## Setting the band gap of Ga2InN3 (Imm2) by varying the thickness of a film with (010) faces

The band gap of Ga2InN3 (Imm2) depends on the thickness of a film with (010) faces. Runs with PBE in VASP are used to find where it comes to 1.02 eV, within 0.02 eV. Runs can only be done at 5, 10, 15 and 20 Å. Nothing in between is available.

The first run, at 15 Å, gives 0.76 eV.

This is too low, and a single run does not show which way to go. A second run at 5 Å gives 1.02 eV.

The run at 5 Å gives 1.02 eV, which meets the target, after two runs in total.